Which of 12 films with (010) faces has a surface energy of 2.929 J/m², within 0.090 J/m²? Candidates are run in turn with PET-OMAD-S+D3(BJ) in UPET 0.3.1.

Table of mean nearest-neighbour distances for all candidates, taken from earlier calculations:

```
candidate        crystal structure    film  mean nearest-neighbour distance (Å)
Sc3InN4(010)                  C2/m   6.4 Å                               2.0779
Al4SbAsP2(010)                  Cm   6.1 Å                               2.3854
ZnGeN2(010)                 P2_1/c   9.6 Å                               1.8536
Mg3ZnO4(010)                  C2/m   6.0 Å                               1.9974
Ga2In3AsP4(010)               Imm2   8.1 Å                               2.4268
HfSnO4(010)                 P2_1/m   6.9 Å                               1.9859
InAlN2(010)                 Pna2_1  10.0 Å                               1.9135
La2MgTiO6(010)              P2_1/c   8.4 Å                               2.0142
MgZnCd2S4(010)                  Cm  10.0 Å                               2.3638
ZrO2(010)                   P2_1/c   5.2 Å                               1.9697
HfO2(010)                   P2_1/c  10.3 Å                               2.0152
Sb4Te3Se3(010)                C2/m   8.3 Å                               2.6771
```

In earlier results for films with (010) faces, mean nearest-neighbour distances and surface energies mostly moved in opposite directions: a larger mean nearest-neighbour distance, a lower surface energy. This trend guides the selection here.

The search begins with Sb4Te3Se3(010), for which the result is 0.677 J/m².

This is too low, so a crystal with a smaller mean nearest-neighbour distance is next: Sc3InN4(010), with 2.0779 Å. It gives 3.014 J/m².

This crystal meets the target, and no further candidates need to be checked.